The aim here is to find the biaxial strain in the (10-10) plane at which MgCd2S3 (P6_3mc) has a mean nearest-neighbour distance of 2.5108 Å, give or take 0.0010 Å. Each run uses r2SCAN in VASP 6.6.1. For this, the options are -2, -1, 0, +1 and +2 %, with nothing outside that list.

The search opens with a run at 0 %. The result is 2.4967 Å. The value so far is too low. Since stretching a crystal usually moves its atoms apart, the next run uses +1 %, which gives 2.5034 Å. Drawing a straight line through the last two results puts the target near +2.1 %. We run the nearest available setting, +2 %, and get 2.5104 Å. That is within tolerance of the target, so the search stops here after three runs.